At which strain along [0001] under uniaxial stress does the transverse strain of Al3AsP2 (P3m1) reach 0.31 %, within 0.03 %? We answer this with LDA calculations in CP2K. The calculations are limited to a fixed set of settings, namely -1.5, -0.75, +0.75 and +1.5 %.

Our first run is at +1.5 % and gives -0.30 %. It is well established that a crystal that is stretched in one direction usually shrinks across it. With the current value too low, the sensible next choice is +0.75 %, and it yields -0.15 %. A linear estimate from the last two results puts the target near -1.55 %. We therefore run at -1.5 %, the closest available setting, and obtain 0.32 %. With the result inside the tolerance around the target of 0.31 %, the search is complete.